**Screening of crystals that contain barium for a target minimum direct gap**

To identify a crystal with a minimum direct gap of 1.671 eV (tolerance 0.100 eV) among 8 crystals that contain barium, candidates were calculated sequentially with HSE06 in VASP 6.6.1. Structures were taken from a prior relaxation with PBEsol.

The table below gives the mean atomic mass for each candidate.

\begin{tabular}{lr}
\hline
candidate & mean atomic mass (u) \\
\hline
BaLiAs (P-6m2) & 73.06 \\
BaSrZrTiO6 (Pmm2) & 46.00 \\
Ba3Ge2 (P4\_32\_12) & 111.45 \\
BaCuSF (P4/nmm) & 62.98 \\
Ba3ZrHf2O9 (P4/mmm) & 66.95 \\
BaCdAsF (P4/nmm) & 85.92 \\
Ba2TaBiO6 (R-3) & 76.06 \\
BaZnAsF (P4/nmm) & 74.16 \\
\hline
\end{tabular}

For crystals that contain barium, earlier results indicate that a higher mean atomic mass mostly goes with a smaller minimum direct gap. The next candidate is chosen on this basis.

The first candidate is Ba3ZrHf2O9. Its minimum direct gap comes out as 5.116 eV.

The result exceeds the target. The next candidate has a higher mean atomic mass: Ba3Ge2 (111.45 u), which gives 0.922 eV.

Below target. Next is BaCdAsF, with a lower mean atomic mass (85.92 u). Result: 1.705 eV.

The crystal therefore matches the target, and no further candidates are needed.